This search targets a change in volume per atom of −3.22 %, within 0.20 %, for Ni3Cu3Sn2 (R-3m). The variable is the pressure, and PBE calculations in the unnamed code supply each value. We restrict the runs to 2.5, 5, 7.5 and 10 GPa, and no intermediate settings are computed.

A first run at 2.5 GPa returns −1.73 %. With the first run at the edge of the range and its value too high, every remaining candidate lies on one side. The search turns to 7.5 GPa and obtains −4.73 %. A linear estimate places the target at about 5.0 GPa. Taking the nearest available setting, 5 GPa, we obtain −3.30 %. This meets the target of −3.22 % within the tolerance, so no further runs are needed.